Minimum direct gap across films that contain germanium: locating a wanted value

This search goes through 10 films that contain germanium to find one whose minimum direct gap is 3.1 eV, within 0.1 eV. Candidates are run one at a time with PBE in VASP 6.6.1. Earlier calculations have already provided the mean nearest-neighbour distance of these candidates. They are listed here.

```
candidate         crystal structure                     film  mean nearest-neighbour distance (Å)
GeSnO4(001)                  I4_1/a                   10.9 Å                                1.876
SrCdGeTe4(100)                    –  13 Å, Te at the surface                                2.783
Ge2Sn2Te3Se(010)                 Cm                    4.3 Å                                2.768
ZnGeN2(010)                  Pna2_1                    9.7 Å                                1.881
SiGeO4(110)                  I4_1md                    4.4 Å                                1.753
HfGeO4(001)                  I4_1/a                   10.6 Å                                1.848
MgGeO3(001)                    C2/m                   11.8 Å                                1.875
Sc2GeTe2Se2(100)               Imm2                    8.4 Å                                2.684
TiGeO4(100)                    Cmmm                    6.5 Å                                1.844
Si3GeO8(010)                   Cmmm                    9.1 Å                                1.767
```

In earlier results for films that contain germanium, the minimum direct gap has mostly been smaller where the mean nearest-neighbour distance is larger, so the mean nearest-neighbour distance serves as a guide for picking candidates.

We start with SrCdGeTe4(100), which gives 0.6 eV.

Since the value is too low, we pick Si3GeO8(010), whose mean nearest-neighbour distance is smaller at 1.767 Å. The calculation gives 2.2 eV.

Too low, so we choose a smaller mean nearest-neighbour distance. The next candidate is SiGeO4(110) (1.753 Å), which gives 3.1 eV.

Its result is within the tolerance, so the search stops here with this crystal as the answer.